### Finding the share of Ni replaced by Pt that gives ScNi5 (P6/mmm) the lattice parameter a we want

We now use VASP 6.6.1 and PBEsol to find out at what share of Ni replaced by Pt the lattice parameter a of ScNi5 (P6/mmm) comes to 4.9771 Å, allowing a tolerance of 0.0200 Å. Runs are possible at 0, 20, 60 and 100 %, and at no other settings in between or beyond these.

A first run at 20 % returns 4.9133 Å. Since the result is too low and one point tells us nothing about the direction, we add a run at 0 %. This gives 4.6759 Å. That was the wrong direction, so the next run is at 60 %, on the opposite side. The result is 5.0251 Å. No setting meets the tolerance. The target of 4.9771 Å falls between the results for 20 % and 60 %, which are next to each other in the list of settings. Of these, 60 % comes closest, giving 5.0251 Å. Drawing a straight line between the two results suggests the target would be reached at roughly 43 %.

For reference, here are all of the runs from this example, in the order we made them.

| share replaced (%) | a (Å) |
|---|---|
| 20 | 4.9133 |
| 0 | 4.6759 |
| 60 | 5.0251 |